At which biaxial strain in the (001) plane does the effective electron mass of ZrTiO4 (Pmn2_1) reach 0.981 mₑ, within 0.004 mₑ? I answered this with PBE calculations in CP2K. Runs are possible at -2, -1, 0, +1 and +2 % and at no other settings.

At +1 % the result is 0.963 mₑ.

Since the result is too low and I could not yet tell which way to move, I tried -1 %: 0.981 mₑ.

This meets the target of 0.981 mₑ within the tolerance, and I stopped after two runs.